At what strain along [010] under uniaxial stress does CoB (Pnma) have a density of 7.49 g/cm³, within 0.01 g/cm³? PBE runs in VASP 6.6.1 are used to find out. At -2.4, -1.2, 0, +1.2 and +2.4 % a run is possible, and at no other setting.

Starting at +1.2 % yields 7.46 g/cm³. The value so far is too low. Since stretching a crystal usually lowers its density, the next setting is -1.2 %. It gives 7.52 g/cm³. The last two results, joined by a straight line, point to about 0.0 %. At 0 %, the closest setting, the value is 7.49 g/cm³. Here the search ends, since the result is within the tolerance.